# Screening crystals of space group P-6m2 that contain copper for a given volume per atom

This section identifies which of 9 crystals of space group P-6m2 that contain copper reaches a volume per atom of 11.0 Å³ to within 0.4 Å³. Each candidate is calculated in turn with PBEsol in GPAW.

The mean atomic mass, known beforehand for all candidates, is given in the table below.

```
candidate,mean atomic mass (u)
Ni3Cu,60
Al3Cu3Pt2,83
Cu5Sn,73
Al3Cu3Ir2,82
Cu3Te2Se,87
Co2NiCu,60
CuAu2Sn3,136
CuPd2Bi,121
InCu6Sn,77
```

Among crystals of space group P-6m2 that contain copper, a higher mean atomic mass mostly goes with a larger volume per atom, according to earlier results. The search uses this trend.

As the first candidate, CuAu2Sn3 has a volume per atom of 21.1 Å³.

Since the result exceeds the target, the next candidate has a lower mean atomic mass. This is InCu6Sn (77 u), which gives 13.8 Å³.

This is above the target, so a crystal with a lower mean atomic mass is next: Ni3Cu, with 60 u. It gives 10.7 Å³.

This crystal meets the target, and no further candidates are examined.